Using UPET 0.3.1 with PET-OMAD-S, we determined which share of Sn replaced by C brings the density of Si3Sn (P-4m2) to 3.570 g/cm³, allowing a deviation of 0.020 g/cm³. Runs are available at 0, 25, 50, 75 and 100 % and at no other settings.

A calculation at 75 % gives a value of 3.072 g/cm³. Since the first value is below the target and its dependence on the setting is not yet known, a second run at 100 % was made. The result is 2.738 g/cm³. This moves away from the target. Going in the opposite direction to 50 % yields 3.354 g/cm³. A linear estimate based on the last two points places the target near 32 %. We therefore ran at 25 %, the closest setting available, and obtained 3.520 g/cm³. As the value moved towards the target without reaching it, we went on to 0 %, where the result is 3.633 g/cm³. Between the neighbouring settings 0 % and 25 % the result passes through the target of 3.570 g/cm³, but neither setting itself comes within the tolerance. The best available result is therefore that for 25 %, 3.520 g/cm³. On a linear interpolation, the target corresponds to about 14 %.

The following table gives every run mentioned above, in the sequence in which the runs were carried out.

```
share replaced (%)  density (g/cm³)
75                            3.072
100                           2.738
50                            3.354
25                            3.520
0                             3.633
```